Question: at which pressure does the lattice parameter b of Zr2I3Br3 (Pm) reach 6.370 Å, within 0.004 Å? I answer it with PET-OMat-S+D3(BJ) calculations in UPET. My calculations are restricted to 0, 0.5, 1 and 1.5 GPa, so the answer has to come from those runs.

Run 1, at 1.5 GPa, gives 6.293 Å. The value so far is too low. Since pressure usually shortens the lattice parameters, I moved to 1 GPa, which gives 6.317 Å. A straight line through the last two runs reaches the target at about −0.10 GPa. The nearest available setting is 0 GPa, which gives 6.370 Å. 0 GPa meets the target: 6.370 Å, after three runs.